Matching a target longitudinal speed of sound among crystals that contain phosphorus

This search looked for a crystal among 15 crystals that contain phosphorus whose longitudinal speed of sound came to 2.662 km/s within 0.200 km/s, calculating each candidate in turn with PBE in the unnamed plane-wave code. Values of the volume per atom, taken from earlier calculations, were available for all candidates and are listed below.

```
candidate,structure,volume per atom (Å³)
GaIn2P3,Cm,24.5
TiSnP2N6,Imm2,13.6
Cd2Sn2AsP3,C2,26.9
CoSnPF,P4/mmm,17.7
Li4Zn4As3P,P-43m,17.2
Al3As2P,Imm2,22.6
In4AsP3,P-43m,27.2
Li2TaPO6,R-3,9.1
Rb2P3,Fmmm,33.1
In3AsP2,P3m1,27.5
NbP,NiAs type,16.2
Ga6P5N,P31m,19.0
SrHgPI,Pmm2,35.6
Al2In4SbAs3P2,P1,27.3
In2PN,P3m1,21.0
```

Among crystals that contain phosphorus, a larger volume per atom had mostly gone with a lower longitudinal speed of sound in earlier results, and the candidates were chosen accordingly.

The search started with Cd2Sn2AsP3, for which the result was 4.311 km/s. The result exceeded the target, and SrHgPI, whose volume per atom was 35.6 Å³, was chosen for its larger volume per atom. It gave 2.721 km/s. This crystal was the one sought, and no further candidates were examined.